Question: at which strain along [100] under uniaxial stress does the transverse strain of RuB4 (Pnnm) reach 0.7 %, within 0.1 %? Calculations with PBE in VASP 6.6.1 answer it. Runs are possible only at the following settings: -2.4, -1.2, +1.2 and +2.4 %.

At +2.4 % the first run gives -0.8 %.

So far the value is too low, and a crystal that is stretched in one direction usually shrinks across it. Hence the next run uses -1.2 %. Result: 0.4 %.

A straight line through the last two runs reaches the target at about -2.1 %. The nearest available setting is -2.4 %, which gives 0.8 %.

This matches the target of 0.7 % within the tolerance, so the search ends after three runs.